**Selection from crystals of space group I-42m by minimum direct gap**

Which of 14 crystals of space group I-42m has a minimum direct gap of 0.633 eV, within 0.100 eV? To answer this, the minimum direct gap was calculated for one candidate at a time with PBEsol in VASP. Each candidate's volume per atom has been obtained in earlier calculations. The values are summarised in the following table.

```
candidate,volume per atom (Å³)
Zn2InAgS4,21.4
AlGaAg2S4,20.8
ZrZnCu2S4,19.4
ZrHf2GeO8,10.7
NbCu3S4,18.2
TiZnCu2Se4,21.5
HfCu2HgS4,20.6
TiZnCu2S4,18.4
BaZrAl2O6,10.7
In2CdSe4,28.0
ScAl2InO6,9.6
HfZnCu2S4,19.2
Zn3BeO4,10.3
BeAl2SiN4,9.4
```

In earlier results for crystals of space group I-42m, a larger volume per atom usually came with a smaller minimum direct gap. Candidates were selected with this in mind.

The search opens with HfZnCu2S4, whose minimum direct gap comes out at 1.240 eV. As the value is above the target, TiZnCu2Se4 is chosen next for its larger volume per atom of 21.5 Å³, and it gives 0.566 eV. Hence this crystal is the one being looked for, and no further candidates need to be examined.